Finding the shear strain between [010] and [100] that gives WP2 (C2/m) the wanted mean nearest-neighbour distance

Here we search for the shear strain between [010] and [100] at which the mean nearest-neighbour distance of WP2 (C2/m) equals 2.384 Å to within 0.001 Å, using SevenNet-l3i5 in SevenNet 0.13.0. Calculations are only available at the following settings: 0, +1.12, +2.25 and +3.38 %.

We start at 0 %, which gives 2.395 Å. A first run at the outermost setting gave a value that was too high. The only way to go from there is toward the other end, so we tried +1.12 % next and got 2.392 Å.

Drawing a straight line through the last two results puts the target at about +4.1 %. We run at +3.38 %, the closest setting available, and get 2.384 Å. This meets the target of 2.384 Å within the tolerance, so no further runs are needed.